We want to find the biaxial strain in the (111) plane that brings the density of Ge (diamond) to 4.88 g/cm³, give or take 0.02 g/cm³, using PET-OMat-S in UPET. Runs can be done at -2, -1, 0, +1 and +2 %, but not at any setting in between or beyond.

At -1 %, the first result is 5.11 g/cm³. The current result is too high. Given that stretching a crystal usually lowers its density, the setting 0 % is the sensible next step, and it yields 5.03 g/cm³. A linear estimate from the last two runs points to about +1.9 %. We use +2 %, the nearest setting we can run, and obtain 4.87 g/cm³. This lies within the tolerance, and we stop here after three runs.